Step by step: choosing the strain along [001] under uniaxial stress for a wanted volume per atom in Si2GeSnO8 (P1)

We searched for the strain along [001] under uniaxial stress at which Si2GeSnO8 (P1) had a volume per atom of 17.88 Å³, allowing a deviation of 0.02 Å³. All runs used PET-OMAD-S in UPET. We could only run calculations at -0.75, 0, +0.75 and +1.5 %, so we limited the search to these settings.

The first run, at 0 %, gave 17.73 Å³.

We were too low at this stage. Since stretching a crystal usually gives it more volume, we moved to +0.75 %, on the side that should correct this. That run gave 17.88 Å³. The value lay within the tolerance, and the search was complete after two runs.